# Locating a desired elastic constant C33 among crystals that contain tin

Among 12 crystals that contain tin, one with an elastic constant C33 of 203.97 GPa, within 9.00 GPa, was sought by calculating candidates in sequence with MACE and MACE-MPA-0.

The table below lists the mean nearest-neighbour distance of each candidate, taken from earlier calculations.

```
candidate,structure,mean nearest-neighbour distance (Å)
Mg2CdSnSe4,P4/mmm,2.82
RbLaSn2O6,P4/mmm,2.22
Ni3Cu3Sn2,R-3m,2.59
SrSnO2,R3m,2.23
LiTlSnAs2,P-4m2,2.84
SrInSn,P6_3/mmc,3.08
GeSn2Pb2,R3m,2.79
GeSnC3,R3m,1.93
AgSnBi,R-3m,2.89
GeSnS2,R-3m,2.79
ScTaPd2Sn2,R3m,2.70
TiCu2SnO6,R3,1.98
```

In earlier results for crystals that contain tin, those with a larger mean nearest-neighbour distance mostly had a lower elastic constant C33. I relied on this when choosing the next candidate. A first calculation for AgSnBi gave 40.17 GPa. The value was too low. SrSnO2 has a smaller mean nearest-neighbour distance (2.23 Å) and gave 64.93 GPa. To bring the value up, I chose GeSnC3, whose mean nearest-neighbour distance is smaller at 1.93 Å. Its result was 334.04 GPa. From the last two results, a linear estimate pointed to a mean nearest-neighbour distance of about 2.08 Å. Among the remaining candidates, TiCu2SnO6 was closest, with 1.98 Å, and its result was 207.69 GPa. With this result inside the tolerance, this crystal is the one sought, found after four runs.